**Searching oxygen vacancies for a chosen defect formation energy**

We search among 9 oxygen vacancies for one with a defect formation energy of 1.2 eV within 0.1 eV, computing one candidate after the other with WC in SIESTA.

We start from the maximum shift of a host atom of the candidates, which earlier calculations provide and the following table shows.

```
candidate,crystal structure,defect,max. shift of a host atom (Å)
SiSn3O8,Cmmm,"O vacancy (next to 3 Sn), cell of 23 atoms",0.24
AlGa2InO6,Cm,"O vacancy (next to 1 Ga and 2 In), cell of 29 atoms",0.31
SrCaC2O6,Pmc2_1,"O vacancy (site 1 of 4), cell of 39 atoms",0.64
Hf3GeO8,P-43m,"O vacancy (4-fold site), cell of 23 atoms",0.35
TiSiO4,F-43m,"O vacancy, cell of 23 atoms",0.33
InGaZnO4,R3m,"O vacancy (next to 3 In and 1 Zn), cell of 27 atoms",0.27
MgZn2O3,C2/m,"O vacancy (site 2 of 4), cell of 23 atoms",0.22
LaNbO4,I4_1/a,"O vacancy, cell of 23 atoms",0.18
Ti3PbO8,Cmmm,"O vacancy (next to 1 Pb and 2 Ti), cell of 23 atoms",0.89
```

Earlier results for oxygen vacancies show that those with a larger maximum shift of a host atom mostly have a lower defect formation energy. We use this to guide the choice.

The search begins with the O vacancy in SiSn3O8 and obtains 3.9 eV. The result exceeds the target. Next comes the O vacancy in SrCaC2O6, whose maximum shift of a host atom is larger at 0.64 Å, and it yields 4.8 eV. With the O vacancy in SrCaC2O6, the value moves the wrong way, which shows that the maximum shift of a host atom is not the only factor. We keep searching. Since the value is too high, we choose the O vacancy in Ti3PbO8, with a larger maximum shift of a host atom of 0.89 Å, and obtain 1.3 eV. This meets the target 1.2 eV, so this crystal is the one we look for. The search ends after three runs.